# Which strain along [001] under uniaxial stress gives Mn2ZnO4 (I4_1/amd) the band gap we want

Using PBE in CP2K 2026.2, we look for the strain along [001] under uniaxial stress at which Mn2ZnO4 (I4_1/amd) reaches a band gap of 0.26 eV, allowing 0.02 eV either way. All geometries were relaxed with PBEsol beforehand. The available settings are -2.4, -1.2, 0, +1.2 and +2.4 %, and no others can be run.

Starting at 0 %, we get 0.34 eV. That is too high, and from one run we cannot tell which way to go, so the second run is at +1.2 %. It gives 0.43 eV. A linear estimate based on the last two runs lands at about −1.1 %. The run at the nearest setting, −1.2 %, gives 0.25 eV. This is close enough to the target of 0.26 eV, which ends the search after three runs.

For reference, this is the full list of runs, oldest first:

| strain (%) | band gap (eV) |
|---|---|
| 0 | 0.34 |
| 1.2 | 0.43 |
| −1.2 | 0.25 |